Which of 14 crystals of two elements reaches a mean nearest-neighbour distance of 2.49 Å, to within 0.02 Å? Candidates are calculated in turn with PBE+D3(BJ) in VASP.

The search can draw on the mean atomic mass, which is known for every candidate:

```
candidate    structure  mean atomic mass (u)
BiF3          P6_3/mmc                  66.5
ZnSe         NiAs type                  72.2
InSb            P4/nmm                 118.3
MnS2               P-1                  39.7
P4Te3             R-3m                  72.4
AlN          rock salt                  20.5
HgS        zinc blende                 116.3
VSe2               R3m                  69.6
NiI2              R-3m                 104.2
RhSe2        CdI2 type                  87.0
ZnSe            P4/nmm                  72.2
MgCl2             Ibam                  31.7
Se5S4               P1                  58.1
RuS2              Pnnm                  55.1
```

The choice is guided by earlier results for crystals of two elements: in these, a higher mean atomic mass mostly comes with a larger mean nearest-neighbour distance. The search opens with MgCl2, at 2.37 Å. The next candidate, RuS2, has a higher mean atomic mass of 55.1 u, chosen because the last result was too low. Its result is 2.26 Å. The step to RuS2 led away from the target, against the rule of thumb, so the mean atomic mass cannot be the whole story. The search carries on. Since the result falls short of the target, the next choice is RhSe2, whose mean atomic mass of 87.0 u is higher. It yields 2.48 Å. This is the crystal sought, and the search ends.